The question here is which of 8 crystals of space group P-31m that contain nitrogen has a bulk modulus of 345 GPa, within 6 GPa, where the bulk modulus is calculated with PET-OMat-S in UPET 0.3.1 one candidate at a time.

For each candidate, the formation energy is known from earlier work, and the table below summarises it.

```
candidate  formation energy (eV/atom)
TiW5N6                         -0.510
Zr4Al2CN                       -0.932
Zr3C2N                         -1.077
Nb6CN2                         -0.742
Nb6C5N                         -0.563
ZrW5N6                         -0.462
Ti2N                           -1.330
Ta6CN2                         -0.843
```

To pick candidates, we rely on what earlier results for crystals of space group P-31m that contain nitrogen show: those with a higher formation energy mostly also have a higher bulk modulus.

For Ta6CN2, the first candidate, the calculation yields 279 GPa.

Below target. A candidate with a higher formation energy is taken: Nb6C5N, formation energy = -0.563 eV/atom, giving 284 GPa.

Because the result is too low, we choose ZrW5N6 next, whose formation energy of -0.462 eV/atom is higher. Its value is 348 GPa.

This is the crystal we were looking for, so the search ends here, after three runs.